Among 14 crystals that contain lanthanum, the one with a formation energy of -2.9666 eV/atom, within 0.1000 eV/atom, was sought by calculating one candidate after another with r2SCAN in the unnamed plane-wave code. Known from earlier work, the volume per atom of each candidate appears in the table below.

| candidate | structure | volume per atom (Å³) |
|---|---|---|
| La3Au3As4 | I-43d | 23.77 |
| LaScGa2O6 | I-42m | 10.97 |
| LaZn2 | P6/mmm | 22.79 |
| LaAl3 | P6_3/mmc | 24.83 |
| NaLiLa2Ti4O12 | I4/mmm | 11.63 |
| LaYO3 | P-6m2 | 20.68 |
| LaGa3Pd2 | P6/mmm | 18.33 |
| LaLuTi2O6 | I-42m | 11.66 |
| La2AlInO6 | R-3 | 12.45 |
| LaTiPt2 | Heusler | 20.52 |
| LaCu5 | P6/mmm | 15.55 |
| La2MgCdAg4 | P4/mmm | 23.50 |
| LaAuGe | P6_3mc | 23.93 |
| Ba2LaRuO6 | R-3 | 15.69 |

Among crystals that contain lanthanum, a larger volume per atom has mostly gone along with a higher formation energy in earlier results, which served as a guide in this search. The first candidate is LaAl3, whose formation energy comes out as 0.2281 eV/atom. Since the result lies above the target, the next candidate has a smaller volume per atom. It is La2AlInO6, at 12.45 Å³, and it gives -3.1648 eV/atom. Since the result lies below the target, the next candidate has a larger volume per atom. It is LaCu5, at 15.55 Å³, and it gives -0.1386 eV/atom. Taken together, the results so far and the rule guiding the search place the sought crystal at a volume per atom between 12.45 Å³ and 15.55 Å³. None of the untried candidates falls in that interval, so the search ends here without a match. The nearest result was that of La2AlInO6, at -3.1648 eV/atom.